A chosen band gap for Al3As2P (I-4m2), reached by varying the strain along [001] under uniaxial stress

At which strain along [001] under uniaxial stress does the band gap of Al3As2P (I-4m2) reach 1.770 eV, within 0.007 eV? Calculations with SCAN in GPAW 26.7.0 should answer this. Only a fixed set of settings can be run here: 0, +1.2, +2.4 and +3.6 %.

The first run, at +3.6 %, gives 1.617 eV. Too low on the first run, at the edge of the range. Only one direction is left to search. With +1.2 %, the result is 1.716 eV. The linear estimate from the last two runs is about -0.1 %. The closest available setting is 0 %, and it gives 1.767 eV. Close enough to the target of 1.770 eV. The search ends after three runs.